Search over pressure for the mean nearest-neighbour distance of Zn2CdP2 (P-42m)

The question is which pressure brings the mean nearest-neighbour distance of Zn2CdP2 (P-42m) to 2.428 Å, within 0.005 Å. It is answered with WC in SIESTA 5.4.2. The data set covers 0, 5, 10 and 15 GPa and no other settings.

At 0 GPa, the first run gives 2.470 Å. The last value was too high. It is known that pressure usually brings the atoms closer together. The next run therefore uses 5 GPa, and the result is 2.428 Å. That is within the tolerance. In total the search took two runs.